At which share of Cd replaced by Mg does the band gap of CdHgS2 (R3m) come to 0.99 eV, within 0.03 eV? We answer this with calculations using SCAN in VASP. We took the crystal structures as relaxed beforehand with r2SCAN. Calculations were possible only at 0, 33.3, 66.7 and 100 %.

The first run, at 0 %, gives 0.37 eV. Our first run used the outermost setting there is, and the value it gave is too low. That leaves just one side to explore, so we move on to 66.7 %, which yields 0.83 eV.

Drawing a straight line through the last two results, we expect the target at about 90 %. The nearest setting we can use is 100 %. It gives 1.00 eV. The result is within the tolerance, so the search is complete after three runs in total.